ScIn3N4 (P3m1): dependence of the mean nearest-neighbour distance on biaxial strain in the (0001) plane

Calculations with PBEsol in VASP were used to find the biaxial strain in the (0001) plane that brings the mean nearest-neighbour distance of ScIn3N4 (P3m1) to 2.1430 Å within 0.0010 Å. Within this data set, the setting takes the values -1.6, -0.8, 0, +0.8 and +1.6 % only.

The first run, at -0.8 %, gives 2.1247 Å. It is known that stretching a crystal usually moves its atoms apart. As the value so far is too low, the next run used 0 % and yielded 2.1307 Å. The last two results, connected by a straight line, meet the target at about +1.64 %. At +1.6 %, the closest available setting, the result is 2.1425 Å. This meets the target within the tolerance, so the search terminates.

The runs are collected below in the order in which they were made.

```
strain (%)  mean nearest-neighbour distance (Å)
-0.8                                     2.1247
0                                        2.1307
1.6                                      2.1425
```